Finding a match in lattice parameter a among crystals with the Heusler structure

I wanted one of 10 crystals with the Heusler structure with a lattice parameter a of 6.6558 Å, within 0.0400 Å. The candidates were calculated one by one with PBEsol in VASP.

These are the candidates, along with their mean atomic mass, which is already known:

| candidate | mean atomic mass (u) |
|---|---|
| HfAlPd2 | 104.58 |
| Li2CdPb | 83.37 |
| Ba2AuP | 125.65 |
| ZrFe2Sn | 80.41 |
| Mg2AuAs | 80.13 |
| CaHoPd2 | 104.46 |
| VFe2Sn | 70.34 |
| Al2CoCu | 44.11 |
| HfInAg2 | 127.26 |
| LiAgPd2 | 81.91 |

The earlier results for crystals with the Heusler structure point to a trend: a higher mean atomic mass mostly goes along with a larger lattice parameter a. That's what guides the choice here. First up: Ba2AuP, with a lattice parameter a of 7.7328 Å. That's too high, so next is a crystal with a lower mean atomic mass: Mg2AuAs, at 80.13 u. It gives 6.6389 Å. This one meets the target of 6.6558 Å, so the search ends here after two runs.